# Selection of a crystal of prescribed density from crystals of space group R-3m that contain carbon

We search 13 crystals of space group R-3m that contain carbon for one with a density of 10.082 g/cm³ within 0.300 g/cm³, calculating density with PBE in SIESTA 5.4.2 for one candidate at a time.

Prior values of mean atomic mass for every candidate are given in the table below.

| candidate | mean atomic mass (u) |
|---|---|
| Zr5Al2C3 | 54.6 |
| Ti4MoC5 | 34.7 |
| Hf3WC4 | 95.9 |
| V2CO | 32.5 |
| TiNbC2 | 41.2 |
| ZrAlC2 | 35.6 |
| Ti4WC5 | 43.5 |
| TaNbC2 | 74.5 |
| Zr2CO | 52.6 |
| TiVC2 | 30.7 |
| Hf2CO | 96.2 |
| Zr2Hf2C3N | 73.7 |
| ZrMoC2 | 52.8 |

Previous results for crystals of space group R-3m that contain carbon establish a tendency for the density to be higher where the mean atomic mass is higher. The search makes use of this. The first calculation, for TiNbC2, yields 6.351 g/cm³. The result is too low. Next is a crystal with a higher mean atomic mass: Zr2Hf2C3N, with 73.7 u. It gives 9.641 g/cm³. Linear estimate: mean atomic mass of about 78.1 u. Among the remaining candidates, TaNbC2 (74.5 u) is nearest and yields 10.972 g/cm³. We find no crystal that meets the criterion. The expected mean atomic mass lies between 73.7 u and 74.5 u, as inferred from the computed values and the rule used to select candidates. None of the candidates not yet computed has a mean atomic mass in that range. The closest computed value, 9.641 g/cm³, belongs to Zr2Hf2C3N.